### Finding the pressure at which MoSi2 (I4/mmm) reaches a target melting point

We want a melting point of 2540.99 K for MoSi2 (I4/mmm), within 10.00 K. The setting to change is the pressure. All runs are r2SCAN calculations in VASP. Melting points come from a machine-learned potential, with a correction to r2SCAN. The choice is limited to 0, 1.5, 3 and 6 GPa. A run at a setting in between is not possible.

We begin with 0 GPa and obtain 2267.89 K.

The first run used the setting at one end of the range, and its result was too low. Only settings on one side remain. The next run uses 1.5 GPa and gives 2277.87 K.

Still not there. We continue in the same direction to 6 GPa, which gives 2534.74 K.

That is within the tolerance, so the search stops here.

The following table collects the runs described above. The first run made is at the top.

```
pressure (GPa)  melting point (K)
0                         2267.89
1.5                       2277.87
6                         2534.74
```